# Finding the biaxial strain in the (0001) plane that gives MgSiO3 (R-3) a chosen band gap

At what biaxial strain in the (0001) plane does the band gap of MgSiO3 (R-3) reach 5.6 eV, within 0.1 eV? We answer this with calculations using PBEsol in the unnamed code. Only the following settings are available for runs: -1.5, 0, +1.5 and +3 %.

The run at 0 % comes first and gives 6.0 eV.

The first value lies above the target. To learn which way to move, we add a run at +1.5 %, giving 5.6 eV. We have reached the target of 5.6 eV within the tolerance, which ends the search.